In this section, the strain along [100] under uniaxial stress was sought at which the density of ZrHfNbN3 (Imm2) reached 10.048 g/cm³ to within 0.009 g/cm³. The runs were made with PBEsol in VASP. Calculations could be performed at -2, -1, 0, +1 and +2 %, and at these settings alone.

The search began at 0 %, where the value came out at 9.989 g/cm³. So far the result had been too low. It is known that stretching a crystal usually lowers its density. The search therefore moved to −1 %, and this gave 10.030 g/cm³.

The previous step had fallen short of the target while going in the right direction, so −2 % was taken next. It gave 10.073 g/cm³. The search ended without success. Between the neighbouring settings −2 % and −1 % the result crossed the target of 10.048 g/cm³, but both values lay outside the tolerance. The nearer of the two was −1 %, at 10.030 g/cm³, and a straight line between them gave about −1.4 % for the target.